Here the task is to find the biaxial strain in the (10-10) plane that brings the minimum direct gap of Ca2TeSe (R-3m) to 3.198 eV, with a tolerance of 0.010 eV. The runs are done with HSE06@PBE in GPAW 26.7.0. Before these calculations, the structures had been relaxed with another method, namely PBE. Keep in mind that the only settings I am able to compute are -3, -2, -1 and 0 %.

The first run, at 0 %, gives 3.384 eV.

My first run used a setting at one end of the range, and the value came out too high. That leaves settings on one side only, so I try -2 % next, which gives 3.279 eV.

A straight line through the last two runs reaches the target at about -3.5 %. The nearest setting available is -3 %, which gives 3.192 eV.

This is close enough to the target of 3.198 eV, and the search ends after three runs.